Target band gap in crystals of space group Cm that contain nitrogen

Which of 10 crystals of space group Cm that contain nitrogen has a band gap of 1.561 eV, within 0.080 eV? The band gap is calculated with HSE06@PBE in GPAW, one candidate at a time. All structures come from an earlier relaxation with PBE. The table lists the mean atomic mass of each candidate, which is already known:

| candidate | mean atomic mass (u) |
|---|---|
| Y2In3BN6 | 51.43 |
| Y2GaBN4 | 39.30 |
| Al2B2PN3 | 18.57 |
| YAl2In3N6 | 47.61 |
| AlIn2N3 | 49.77 |
| AlGa4N5 | 37.59 |
| Al2Ga3SbN6 | 39.08 |
| Y2AlBN4 | 33.95 |
| Al4GaBN6 | 22.71 |
| Y2InBN4 | 44.93 |

Earlier work on crystals of space group Cm that contain nitrogen links mean atomic mass to band gap. A higher mean atomic mass mostly comes with a smaller band gap. The choice of candidates follows this.

The first candidate is AlGa4N5. Its band gap comes out at 3.197 eV. Too high. Next comes Y2In3BN6, whose mean atomic mass is higher at 51.43 u. Its result is 1.179 eV. A straight line through the last two results puts the target at a mean atomic mass of about 48.81 u. Of the remaining candidates, AlIn2N3 comes nearest, at 49.77 u. It gives 1.579 eV. This crystal is the one we were looking for. The search ends after three runs.